The question for this entry: which of 13 crystals of four elements has an effective electron mass of 0.528 mₑ, within 0.060 mₑ? We calculate the effective electron mass with PBE+D3(BJ) in GPAW 26.7.0, one candidate at a time. From earlier calculations we already know the minimum direct gap of every candidate. Here they are:

\begin{tabular}{lrr}
\hline
candidate & structure & minimum direct gap (eV) \\
\hline
Sr2SnPbF8 & P4mm & 3.42 \\
Ga8Te3Se3S2 & Cm & 0.65 \\
ZrHf3N4Cl4 & Cm & 2.40 \\
Nb2BiSbCl16 & C2 & 1.56 \\
ZrPbBr2O2 & P4mm & 2.17 \\
ZrHf2Se2S4 & P3m1 & 1.21 \\
HfTi3N4Cl4 & Cmm2 & 0.82 \\
GaInSeS & P6\_3mc & 0.60 \\
WMoTe2Se2 & Pm & 1.11 \\
HfZnAl2O6 & P-3m1 & 1.24 \\
Al4SbAsP2 & Pmm2 & 0.71 \\
InAgH4O4 & P2/m & 0.43 \\
SrZrBr2O2 & P4mm & 2.14 \\
\hline
\end{tabular}

Earlier results tell us that for crystals of four elements, the effective electron mass is mostly larger when the minimum direct gap is larger. That guides the choice here.

Our first calculation is for GaInSeS: 0.123 mₑ. Too low. The next candidate is WMoTe2Se2, with a larger minimum direct gap of 1.11 eV, and it gives 0.552 mₑ. This is close enough to the target of 0.528 mₑ, and the search ends with this crystal after two runs.